# Biaxial strain in the (100) plane as a route to a target in-plane stress in NbW3C4 (Imm2)

For NbW3C4 (Imm2), we seek the biaxial strain in the (100) plane at which the in-plane stress comes to -26.91 GPa within 2.00 GPa, using MACE-MPA-0 calculations in MACE. Calculations are available only at -3, -1.5, +1.5 and +3 %, so the answer must be chosen from these settings.

The first run, at +1.5 %, gives 12.18 GPa. The value so far is too high. Since more stretching needs more tensile stress, the next run uses -1.5 %, which gives -12.92 GPa.

The last two points, joined by a straight line, meet the target at roughly -3.2 %. The closest available setting is -3 %, with a result of -26.16 GPa. The result is within the tolerance, which ends the search after three runs.